**A search of crystals that contain phosphorus for a target minimum direct gap**

We wish to identify which of 14 crystals that contain phosphorus comes within 0.10 eV of a minimum direct gap of 1.53 eV. Each candidate is calculated separately in SIESTA 5.4.2 with LDA. Earlier calculations have already given the volume per atom of every candidate. These values are collected in the following table.

| candidate | structure | volume per atom (Å³) |
|---|---|---|
| AlGaSbP | P3m1 | 23.99 |
| AlIn2AsP2 | Cm | 24.12 |
| GaAlP2 | R3m | 20.11 |
| SiPN3 | Amm2 | 10.73 |
| GaBSbP | P3m1 | 18.78 |
| AlP | wurtzite | 20.25 |
| Ga3As2P | I-4m2 | 21.52 |
| Ga3P3H2 | R3m | 16.57 |
| Mg2PI | P3m1 | 28.99 |
| BP | wurtzite | 11.53 |
| Al5As3P2 | R3m | 21.64 |
| Ba3P2O8 | R-3m | 13.83 |
| ZnSnAsP | I2_12_12_1 | 23.45 |
| Al4SbAsP2 | I-42m | 22.76 |

Among crystals that contain phosphorus, a larger volume per atom has mostly gone together with a smaller minimum direct gap in earlier results. This helps us decide which candidate to try next.

The first candidate is Al4SbAsP2, with a calculated minimum direct gap of 0.99 eV. This is too low, so we next choose a crystal with a smaller volume per atom: AlP, whose volume per atom is 20.25 Å³. It gives 2.34 eV. If we draw a straight line through the last two results, we expect the target near a volume per atom of 21.76 Å³. The closest remaining crystal is Al5As3P2 (21.64 Å³), which yields 2.21 eV. At this point the search has no crystal to propose. With 1.53 eV as the goal, the results so far and the rule we followed indicate a volume per atom between 21.64 Å³ and 22.76 Å³ for the wanted crystal. None of the remaining candidates has a value in that range. For reference, the closest result was that of Al4SbAsP2, at 0.99 eV.